We want a crystal with a surface energy of 0.23 J/m², give or take 0.03 J/m², from a set of 13 films with (11-20) faces. Each candidate gets its own PET-MAD-S 1.6 calculation in UPET.

From earlier calculations, we already know the mean nearest-neighbour distance of every candidate. The table lists them.

```
candidate          crystal structure    film  mean nearest-neighbour distance (Å)
ZnCdTe2(11-20)                  P3m1   4.5 Å                                2.626
MgCdS2(11-20)                   P3m1   4.1 Å                                2.394
K4PdPt(11-20)                   R-3m   8.0 Å                                3.203
AlGa2P3(11-20)                  P3m1   9.7 Å                                2.338
In2AsN(11-20)                   P3m1   5.8 Å                                2.233
AlIn2SbP2(11-20)               P-3m1   3.8 Å                                2.481
AgAu2(11-20)                   P-3m1   5.8 Å                                2.758
MgZn3O4(11-20)                  P3m1   8.2 Å                                1.916
GeSn4Te4Se(11-20)                R3m   4.3 Å                                2.838
Si7C(11-20)                     P3m1   7.3 Å                                2.139
In2CS(11-20)                    P3m1   7.6 Å                                2.240
In2Bi(11-20)                   P-6m2  10.9 Å                                3.189
CaAl2Si2(11-20)                P-3m1   6.2 Å                                2.579
```

Among films with (11-20) faces, a larger mean nearest-neighbour distance has mostly gone with a lower surface energy in earlier results. That guides the choice here.

First up is AlIn2SbP2(11-20), with a surface energy of 0.41 J/m². The last result sits above the target. Next comes ZnCdTe2(11-20), with its larger mean nearest-neighbour distance of 2.626 Å, and it gives 0.23 J/m². This is the crystal we were looking for, so the search stops here.